The goal is an electron affinity of 4.22 eV, within 0.10 eV. The candidates are 9 films with (001) faces. We compute them one by one using HSEsol in VASP 6.6.1. One point on the geometry. The structures come from an earlier relaxation with PBEsol. Here is the band gap of each candidate. We know these from earlier calculations.

| candidate | crystal structure | film | band gap (eV) |
|---|---|---|---|
| TaAlSeO3(001) | – | 10 Å, Se at the surface | 1.892 |
| HfGeO4(001) | P2/c | 9.9 Å | 4.289 |
| InI(001) | – | 12 Å, In at the surface | 1.954 |
| In3Au2I5(001) | – | 12 Å, Au at the surface | 1.667 |
| Mg4Sb2O(001) | I4/mmm | 14.4 Å | 0.362 |
| HfTiO4(001) | P2/c | 7.6 Å | 3.805 |
| BaH2(001) | Pnma | 11.6 Å | 3.415 |
| SrS(001) | – | 15 Å, Sr at the surface | 3.312 |
| PbF2(001) | P2_12_12_1 | 16.1 Å | 5.336 |

For films with (001) faces, a larger band gap mostly goes with a smaller electron affinity. That is what earlier results show. So it guides which candidate we pick.

1. The first candidate is HfTiO4(001). Its electron affinity comes out at 3.30 eV.
2. That is too low. So we want a crystal whose band gap is smaller. We take SrS(001), with a band gap of 3.312 eV. It gives 1.94 eV.
3. The result for SrS(001) moved away from the target. That goes against the rule of thumb. So the band gap is not all that matters. We fell short. So we pick Mg4Sb2O(001), which has a smaller band gap of 0.362 eV. The result is 4.25 eV.

This meets 4.22 eV within the tolerance. So the search has found its crystal.